We search 8 crystals of four elements for a band gap of 1.5 eV, within 0.1 eV, with one LDA calculation in SIESTA per candidate. The calculations use structures previously relaxed with r2SCAN. The table gives the known mean atomic mass of each candidate.

\begin{tabular}{lrr}
\hline
candidate & structure & mean atomic mass (u) \\
\hline
AlIn2BN4 & Pm & 40.4 \\
ZrHf2TiO8 & P-42m & 52.0 \\
AlGaAg2O4 & P-3m1 & 47.1 \\
Sc2GaInN4 & C2/m & 41.3 \\
Al4CdAs4S & R3m & 55.2 \\
Ca2ZrSnO6 & I4/m & 38.6 \\
MnFeCo2Ni4 & Pmm2 & 57.9 \\
AlIn2AsP2 & P3m1 & 65.6 \\
\hline
\end{tabular}

The choice uses the trend found earlier for crystals of four elements: a higher mean atomic mass mostly comes with a smaller band gap.

The search begins with AlIn2AsP2, with a band gap of 0.9 eV. Being too low, the result calls for a lower mean atomic mass. MnFeCo2Ni4, with 57.9 u, gives 0.0 eV. Contrary to the rule of thumb, the result moved away from the target with MnFeCo2Ni4. Factors other than the mean atomic mass play a role, and we go on. Since the result is too low, we turn to a lower mean atomic mass and take AlGaAg2O4 (47.1 u). It gives 1.1 eV. From the last two results, a straight line suggests a mean atomic mass of about 43.2 u. Sc2GaInN4, with 41.3 u, is nearest among the rest and gives 1.6 eV. This crystal matches the target of 1.5 eV within tolerance and is the one sought, found after four runs.